Runs with PBEsol in VASP 6.6.1 are used to find the biaxial strain in the (0001) plane at which AlGaO3 (R3m) has a strain normal to the plane of 0.5 %, to within 0.1 %. Calculations are available only at the following settings: -2, -1, +1 and +2 %.

Starting at +2 %, the result is -1.2 %. As the result to date is too low, and because a crystal that is stretched in a plane usually gets thinner across it, the search moves to +1 %. This gives -0.6 %. The last two runs, joined by a straight line, point to about -0.8 %. The nearest setting that can be used is -1 %, giving 0.6 %. With 0.6 % at -1 %, the target is reached.